Calculations with SevenNet-l3i5+D3(BJ) in SevenNet determine the density of 14 crystals that contain titanium, one at a time, until one comes to 5.6 g/cm³, within 0.1 g/cm³.

The candidates and their known mean atomic masses are:

```
candidate	structure	mean atomic mass (u)
Na2La2Ti3O10	I4/mmm	36.9
SrCaTiMnO6	Pmmm	32.6
Ca2TiSiO6	P4/mmm	25.2
TiSnPb2O6	P4/mmm	67.7
YSc2TiO6	R32	32.3
BaTi2PbO6	P4mm	53.6
Ba3HfTi2O9	Amm2	55.3
HfTi3O8	C2/m	37.5
Sr3HfTiO7	I4mm	50.1
SrTiSnPbO6	P4mm	55.7
Sr2TiSnO6	Pmm2	43.8
Sr2TiPbO6	I4/m	52.6
Ti2Si3C5	R3m	24.0
SrTiO3	P4mm	36.7
```

Earlier data on crystals that contain titanium show that the density is mostly higher where the mean atomic mass is higher. This holds for crystals that contain titanium and directs the search.

Ti2Si3C5 comes first and gives a density of 3.6 g/cm³. Too low, so the search moves to a higher mean atomic mass. Sr2TiSnO6, with 43.8 u, gives 5.6 g/cm³. The search ends with this crystal, which meets the target of 5.6 g/cm³ after two runs.